For Mg3ZnO4 (Pm-3m), the pressure giving a volume per atom of 9.044 Å³, with a tolerance of 0.050 Å³, was searched for. The calculations were carried out at the PBEsol level using VASP. Only the settings 0, 5, 10, 15 and 20 GPa can be used for the runs.

Initially, 0 GPa was used, and 9.447 Å³ was obtained. A value that is too high has been obtained up to this point. Since pressure lowers the volume per atom, the setting 10 GPa is selected next, and the result is 8.957 Å³.

As the results at 0 GPa and 10 GPa enclose the target, a run at 5 GPa was carried out next. The result was 9.185 Å³. The target of 9.044 Å³ is bracketed by the results for 5 GPa and 10 GPa, two neighbouring settings, yet it is not met within the tolerance by either. Of the two, 10 GPa comes closest, with 8.957 Å³. If a straight line is drawn between the results, the target is reached at about 8.1 GPa.